**Protocol: selecting one of the crystals that contain strontium by its transverse speed of sound**

Aim: a crystal among 16 crystals that contain strontium with a transverse speed of sound of 3.38 km/s, within 0.08 km/s. Method: rigid-ion Morse in LAMMPS, one candidate at a time. From earlier calculations I already have the mean nearest-neighbour distance for every candidate:

```
candidate,structure,mean nearest-neighbour distance (Å)
Sr3MgO4,P4/mmm,2.35
SrO,NiAs type,2.58
BaSrO2,P-6m2,2.65
Ba2SrZr3O9,P4/mmm,2.26
Sr2ZrSnO6,P4mm,2.21
Sr6GeO8,Fm-3m,2.25
SrCaTi2O6,P4/mmm,2.09
BaSrZrTiO6,F-43m,2.16
BaSrTi2O6,Fm-3m,2.15
Sr3Ti2SnO9,P4/mmm,2.13
SrCaTi2O6,Fm-3m,2.10
BaSrZrSnO6,F-43m,2.23
BaSr2O3,P-3m1,2.61
SrCaO2,P4/nmm,2.41
SrMg3O4,Pm-3m,2.29
SrCaO2,Pnma,2.38
```

I guide the choice by a trend seen in earlier results for crystals that contain strontium: those with a larger mean nearest-neighbour distance mostly have a lower transverse speed of sound.

Run 1: SrCaTi2O6 (P4/mmm), with a transverse speed of sound of 4.69 km/s. With the result above the target, I go to a larger mean nearest-neighbour distance and calculate SrCaO2 (P4/nmm) (2.41 Å). It gives 3.41 km/s. That matches the target of 3.38 km/s within the tolerance, and I stop after two runs.